### Matching a target shear modulus within crystals of space group P2/m that contain oxygen

Which of 9 crystals of space group P2/m that contain oxygen reaches a shear modulus of 172.2 GPa, within 4.0 GPa? SevenNet-l3i5+D3(BJ) calculations in SevenNet test one candidate at a time.

Each candidate's mean nearest-neighbour distance, taken from earlier calculations:

| candidate | mean nearest-neighbour distance (Å) |
|---|---|
| Bi4Te4SO | 2.87 |
| ScAlCu2O4 | 1.88 |
| SiGeSn2O8 | 1.89 |
| Si2GeSnO8 | 1.82 |
| TaSbO5 | 1.94 |
| AlInCu2O4 | 1.90 |
| AlGaCu2O4 | 1.88 |
| HfCd4SiO8 | 2.05 |
| Si3GeO8 | 1.79 |

Earlier results for crystals of space group P2/m that contain oxygen show that a larger mean nearest-neighbour distance mostly goes with a lower shear modulus, which guides the choice.

1. The first candidate, Bi4Te4SO, gives 15.1 GPa.
2. Since the result falls short of the target, the next candidate is chosen with a smaller mean nearest-neighbour distance. This is Si2GeSnO8, with a mean nearest-neighbour distance of 1.82 Å, and its calculation yields 142.2 GPa.
3. To go up, the next choice is Si3GeO8, whose mean nearest-neighbour distance of 1.79 Å is smaller. It gives 173.8 GPa.

The result meets the target of 172.2 GPa, which ends the search with this crystal.